Which of 10 crystals of space group Imm2 has a formation energy of -1.41 eV/atom, to within 0.05 eV/atom? We calculate the formation energy one candidate at a time with r2SCAN in VASP.

For each candidate the mean nearest-neighbour distance is already known from earlier calculations:

```
candidate    mean nearest-neighbour distance (Å)
HfTiCrN3                                   2.120
Hf2Ti2NbC4N                                2.201
AlGa4Sb3As2                                2.525
Mg2CdWO6                                   1.929
Zn3Sn2O5                                   1.986
MgZnCd2Se4                                 2.540
GaInCu2O4                                  1.901
BaSr3Ni4O8                                 2.054
YSc2AlInN5                                 2.203
SiGeO4                                     1.634
```

Earlier work on crystals of space group Imm2 shows that their formation energies mostly grow with their mean nearest-neighbour distances, so the mean nearest-neighbour distance of a candidate is a fair guide to its formation energy.

1. First we calculate MgZnCd2Se4 and obtain -0.94 eV/atom.
2. Too high, so we pick a smaller mean nearest-neighbour distance. For YSc2AlInN5, with 2.203 Å, we get -1.44 eV/atom.

The search ends here, since this crystal is the one sought.